**Search over biaxial strain in the (001) plane for a specified mean nearest-neighbour distance of Sr3Al2Sn2 (Immm)**

The task is to find the biaxial strain in the (001) plane at which the mean nearest-neighbour distance of Sr3Al2Sn2 (Immm) reaches 3.0271 Å, to within 0.0020 Å. Calculations with MACE-MPA-0 in MACE are used to answer it. Runs are limited to 0, +1.5, +3 and +4.5 %, and no intermediate settings are available.

We began at 0 %, which gives 2.9950 Å. The value so far is too low. Since stretching a crystal usually moves its atoms apart, the next setting is +3 %, on the side this indicates. It gives 3.0155 Å. On a linear estimate the target lies at roughly +4.7 %, so the next run was at +4.5 %. It gives 3.0283 Å. The value falls within tolerance, which concludes the search after three runs.